Screening crystals that contain indium for one particular density

Here are 10 crystals that contain indium. We want one whose density comes to 5.448 g/cm³, within 0.200 g/cm³. Candidates are calculated one after another with r2SCAN+SOC in the unnamed code. The following table lists the known mean atomic mass of each candidate:

```
candidate   structure  mean atomic mass (u)
In2CuBiSe2      I-4m2                110.02
AgInTe2          R-3m                119.47
In3SbAsP         P3m1                 95.35
In2AgBiSe2      I-4m2                117.41
In2AuBiSe2      I-4m2                132.26
LiIn2BiSe2      I-4m2                100.58
InAg5             R32                109.03
Ta3In          P4/mmm                164.42
AlIn3N4            Pm                 53.43
In2CuSbSe2      I-4m2                 95.48
```

In earlier results for crystals that contain indium, those with a higher mean atomic mass mostly had a higher density. This rule shapes which candidate comes next.

The search opens with In2CuBiSe2. Its density is 6.317 g/cm³. The result is too high. The next pick is LiIn2BiSe2, with a lower mean atomic mass of 100.58 u. It returns 5.541 g/cm³. This crystal is the one the search was looking for.